Volume per atom of GaAs (zinc blende) versus share of Ga replaced by In: search for a target value

The volume per atom of GaAs (zinc blende) should reach 25.152 Å³, within 0.300 Å³. The share of Ga replaced by In needed for this is found by SevenNet-0 calculations in SevenNet. Calculations are available only at 0, 25, 50, 75 and 100 %.

At 100 %, the first run yields 29.657 Å³. With the value of the first run too high at the extreme setting, the search can proceed in one direction only. It continues with 75 %, giving 28.150 Å³.

Fitting a straight line to the last two runs puts the target near 25 %. At 25 %, the nearest available setting, the result is 25.164 Å³. The result is within tolerance, which ends the search after three runs.